How the share of O replaced by N must be set to reach the wanted maximum gap near the Fermi level in GaCuW2O8 (P2)

We seek the share of O replaced by N at which GaCuW2O8 (P2) has a maximum gap near the Fermi level of 0.86 eV (tolerance 0.02 eV). The maximum gap near the Fermi level is calculated with r2SCAN, using the unnamed code. Calculations can only be run at the following settings: 0, 3.12, 6.25 and 12.5 %.

Starting at 0 %, the calculation gives 0.69 eV. Since the first run was already at an end of the range and came out too low, all remaining settings lie on one side. 3.12 % is next and gives 0.70 eV. Continuing in the same direction, at 6.25 % the result is 0.85 eV. That lies within the tolerance, and the search is complete after three runs.